A lattice parameter b of 7.7451 Å, within 0.0700 Å, is sought among 8 crystals of space group Amm2. The lattice parameter b of each candidate is obtained separately from a PBEsol+D3 calculation in GPAW.

For each candidate, the table gives the mean atomic mass, which is known in advance.

| candidate | mean atomic mass (u) |
|---|---|
| AlB3N4 | 14 |
| AlB3P4 | 23 |
| Al4Sb3As | 69 |
| AlB3As4 | 45 |
| Ga4Sb3As | 90 |
| SiGe6Pb | 84 |
| AlB3Sb4 | 68 |
| Al2Ga2AsP3 | 45 |

Earlier results for crystals of space group Amm2 show that those with a higher mean atomic mass mostly have a larger lattice parameter b, and this guides the choice of candidates.

The search opens with AlB3As4, for which the result is 7.1057 Å.

The value is too low, which points to a higher mean atomic mass. The next choice, AlB3Sb4 at 68 u, yields 7.7461 Å.

With this the result falls inside the tolerance, which identifies the crystal that was looked for.